Which of the 11 crystals of two elements reaches a density of states near the Fermi level of 0.21 states/eV per atom, within 0.01 states/eV per atom, follows from calculations with PW91 in Quantum ESPRESSO, run for one candidate at a time. The crystal structures come from an earlier relaxation with a different method, PBEsol.

The table below gives the known mean atomic mass for all candidates.

| candidate | structure | mean atomic mass (u) |
|---|---|---|
| ZrSi2 | Fddd | 49.1 |
| ZrN | rock salt | 52.6 |
| MoN | P6_3/mmc | 55.0 |
| RuB2 | Pmmn | 40.9 |
| LaB6 | Pm-3m | 29.1 |
| TaAs | zinc blende | 127.9 |
| AlAs | rock salt | 51.0 |
| PtSi | Pnma | 111.6 |
| Sn5C3 | P-43m | 78.7 |
| AlAs | NiAs type | 51.0 |
| ScP | rock salt | 38.0 |

The search relies on a trend from earlier results for crystals of two elements: where the mean atomic mass is higher, the density of states near the Fermi level is mostly higher as well. MoN comes first and gives 0.38 states/eV per atom. The result exceeds the target. The search moves to a lower mean atomic mass and takes ScP (38.0 u), which gives 0.13 states/eV per atom. A linear estimate from the last two results places the target near a mean atomic mass of 43.4 u. The closest candidate left is RuB2, at 40.9 u, which yields 0.21 states/eV per atom. With this match, the search concludes after three runs.